## Selecting single layers that contain selenium by their electron affinity

Among 14 single layers that contain selenium, we searched for one with an electron affinity of 3.975 eV to within 0.090 eV. Each candidate was calculated in turn with r2SCAN as implemented in GPAW 26.7.0.

For each candidate, the band gap has been calculated previously. The values are collected below.

```json
[
  {"candidate": "Pb2SeS", "band gap (eV)": 1.825},
  {"candidate": "Pb4Se3S", "band gap (eV)": 1.722},
  {"candidate": "Bi2Se3", "band gap (eV)": 1.179},
  {"candidate": "Hf3TeSeS4", "band gap (eV)": 1.163},
  {"candidate": "In2Sb4Te3Se6", "band gap (eV)": 0.437},
  {"candidate": "Ga8Te2Se5S", "band gap (eV)": 2.244},
  {"candidate": "Pt2SnSe6", "band gap (eV)": 1.258},
  {"candidate": "Pb4SeS3", "band gap (eV)": 1.960},
  {"candidate": "Zr3Te2Se3S", "band gap (eV)": 0.322},
  {"candidate": "ZrHf3SeS7", "band gap (eV)": 1.427},
  {"candidate": "BiSb3Te3Se3", "band gap (eV)": 0.741},
  {"candidate": "WMo2Se6", "band gap (eV)": 1.533},
  {"candidate": "Ga2InSe2S", "band gap (eV)": 2.278},
  {"candidate": "Mo2TeSe2S", "band gap (eV)": 1.443}
]
```

Among single layers that contain selenium, a larger band gap mostly goes with a smaller electron affinity, according to earlier results. We use this to guide the search.

For the first candidate, Pb4Se3S, the electron affinity came out as 2.863 eV. Since the value was below the target, we chose a crystal with a smaller band gap. The choice was Hf3TeSeS4, at 1.163 eV, which gave 4.924 eV. From the last two results, a linear estimate puts the target at a band gap of roughly 1.420 eV. Among those left, ZrHf3SeS7 is nearest with 1.427 eV. It yielded 5.103 eV. With ZrHf3SeS7, the result moved away from the target. This shows that the band gap is not the whole story. Since the value was above the target, we chose a crystal with a larger band gap. The choice was WMo2Se6, at 1.533 eV, which gave 3.966 eV. It is therefore the crystal that was looked for. The search required four runs.